The task is to find, among 13 crystals of space group R-3, a crystal with a band gap of 2.71 eV, to within 0.20 eV, calculating one candidate at a time with r2SCAN in VASP. All crystal structures had been relaxed with PBEsol before these calculations were run. We already know the mean atomic mass of all the candidates:

| candidate | mean atomic mass (u) |
|---|---|
| AlRuBi2O6 | 64.20 |
| La2InFeO6 | 54.45 |
| ScAl3O6 | 22.19 |
| BaNi2Bi2O8 | 61.59 |
| AlGaSe3 | 66.72 |
| BaZrB2O6 | 34.62 |
| Si3GeO8 | 23.74 |
| SiPbB2O6 | 35.29 |
| CrIn6O12 | 49.10 |
| SnPbB2O6 | 44.35 |
| MgTiB2O6 | 18.98 |
| Na2TaNbO6 | 41.58 |
| Li2NbSbO6 | 32.45 |

Earlier results for crystals of space group R-3 show that a higher mean atomic mass mostly goes with a smaller band gap, and we use that to pick the next candidate.

The first candidate is ScAl3O6, with a band gap of 5.56 eV. The result is too high, so a crystal with a higher mean atomic mass comes next: CrIn6O12, with a mean atomic mass of 49.10 u. It gives 1.08 eV. Following a straight line through the last two results lands at a mean atomic mass near 39.31 u. Na2TaNbO6, at 41.58 u, is the nearest remaining match, and it gives 2.78 eV. With that result, close to 2.71 eV, this crystal is the one the search was looking for.